### Selecting one of the films that contain scandium by its ionisation energy

To find which of 9 films that contain scandium has an ionisation energy of 5.053 eV within 0.100 eV, candidates are calculated one at a time with PW91 in SIESTA 5.4.2. The crystal structures had been relaxed with PBEsol before these calculations.

The following values of band gap come from earlier calculations on the candidates.

| candidate | crystal structure | film | band gap (eV) |
|---|---|---|---|
| Sc3Ga2N5(100) | C2/m | 13.5 Å | 0.8 |
| YSc2InN4(100) | I-4m2 | 6.9 Å | 0.9 |
| ScAlSi2O7(001) | – | 9 Å, Sc at the surface | 2.7 |
| ScN(001) | rock salt | 4.5 Å | 0.5 |
| Sc2O3(11-20) | R3m | 5.1 Å | 3.6 |
| Sc2TiSiO7(010) | Cm | 4.3 Å | 3.2 |
| YSc4N5(110) | I4/mmm | 4.6 Å | 0.3 |
| ScZnInO4(11-20) | R3m | 3.4 Å | 2.5 |
| Y2ScGaN4(010) | Cm | 6.5 Å | 1.4 |

Earlier results for films that contain scandium show that those with a larger band gap mostly have a higher ionisation energy. This guides the choice of the next candidate.

Starting with YSc4N5(110), the ionisation energy comes out at 2.760 eV. To bring the value up, a crystal with a larger band gap is chosen: ScAlSi2O7(001), at 2.7 eV. It gives 3.101 eV. That is too low, so a crystal with a larger band gap comes next: Sc2O3(11-20), whose band gap is 3.6 eV. It gives 5.514 eV. A straight line through the last two results puts the target at a band gap of about 3.4 eV. Among the crystals left, Sc2TiSiO7(010) comes nearest, at 3.2 eV, and gives 5.081 eV. Since the value is within the tolerance, this crystal is the answer, and no further crystals need to be checked.